# Search over biaxial strain in the (001) plane for a target density in NaLuO2 (I4_1/amd)

We run SIESTA with optB88-vdW at several values of the biaxial strain in the (001) plane until the density of NaLuO2 (I4_1/amd) lies within 0.009 g/cm³ of 7.163 g/cm³. Runs are possible only at 0, +0.75, +1.5 and +2.25 %, and the search therefore stays within this set.

We begin with a run at 0 %. It gives 7.350 g/cm³. So far the value is too high. We know that stretching a crystal usually lowers its density. The next run therefore uses +1.5 % and returns 7.228 g/cm³. Drawing a straight line through the last two results, we expect the target at about +2.30 %. The run at +2.25 %, the nearest setting, yields 7.164 g/cm³. The result meets the target of 7.163 g/cm³ within the tolerance, so the search stops here.

The following table records each run in the sequence in which it takes place.

| strain (%) | density (g/cm³) |
|---|---|
| 0 | 7.350 |
| 1.5 | 7.228 |
| 2.25 | 7.164 |